# Finding the strain along [010] under uniaxial stress that gives GaInN2 (Pmc2_1) a chosen minimum direct gap

We look for the strain along [010] under uniaxial stress that brings the minimum direct gap of GaInN2 (Pmc2_1) to 1.55 eV, with a tolerance of 0.01 eV, using HSE06@PBE calculations in GPAW 26.7.0. Each crystal structure was first relaxed with PBEsol, and the calculations were then performed on the relaxed structures. Calculations are possible at -1.5, -0.75, 0, +0.75 and +1.5 %, but not at any setting in between.

The first calculation is made at 0 % and gives 1.58 eV. Since the value is too high and one run cannot indicate the direction, we try -1.5 % next. This gives 1.64 eV. From a straight line through the two most recent points, the target lies near +0.75 %. At +0.75 %, the nearest available setting, the result is 1.55 eV. This is within the tolerance, so the search stops here.

The runs discussed so far are summarised below, in the order in which they were performed.

```
strain (%),minimum direct gap (eV)
0,1.58
-1.5,1.64
0.75,1.55
```